To establish the biaxial strain in the (0001) plane that gives AlInO3 (R3m) a minimum direct gap of 2.547 eV, within 0.010 eV, a series of PBEsol calculations is run in Quantum ESPRESSO. Calculations are available only at -1.5, -1, -0.5 and 0 %.

A first calculation at 0 % yields 2.457 eV.

A value that is too low at the very edge of the range leaves only one direction open. Accordingly, -1 % is tried next, with a result of 2.575 eV.

The target lies between the results at -1 % and 0 %, so the next run is made at -0.5 %, between the two. It gives 2.515 eV.

Between the neighbouring settings -1 % and -0.5 % the result passes through 2.547 eV, but neither setting gives a value within the tolerance. The closest result, 2.575 eV, belongs to -1 %. A linear estimate places the target at about -0.77 %.